Here it is shown how the biaxial strain in the (0001) plane can be found at which the density of AlBiO3 (R3m) equals 7.96 g/cm³ to within 0.03 g/cm³. Each run is a calculation with PBE+D3(BJ) in Quantum ESPRESSO 7.5. The choice of settings is limited, since a run can be set up only at -1.5, 0, +1.5 and +3 %.

The first run is made at 0 %, and a value of 8.40 g/cm³ is obtained.

A value that is too high has been obtained. As stretching a crystal usually lowers its density, the next run is made at +1.5 %. This run yields 8.18 g/cm³.

A straight line through the last two runs reaches the target at about +3.0 %. The nearest setting available is +3 %, where 7.97 g/cm³ is obtained.

The result is close enough to the target, 7.96 g/cm³, and no further runs are needed. In total, three runs were made.